Search over share of Te replaced by Se for a target electron affinity in GeSnSb4Te8 (single layer)

The task is to find the share of Te replaced by Se at which the electron affinity of GeSnSb4Te8 (single layer) reaches 5.03 eV, within 0.02 eV, using PBE calculations in CP2K 2026.2. Only the settings 0, 25, 50, 75 and 100 % were available for the runs.

The first run, at 50 %, gives 4.79 eV.

A second run at 25 % is needed, because the value is too low and one point alone does not show the direction. It gives 4.51 eV.

From a linear estimate through the last two runs, the target lies near 71 %, so the next run is at 75 %, the closest setting available. It gives 4.99 eV.

Further along in the same direction, the run at 100 % gives 5.03 eV.

That result lies close enough to 5.03 eV, so no further run is needed.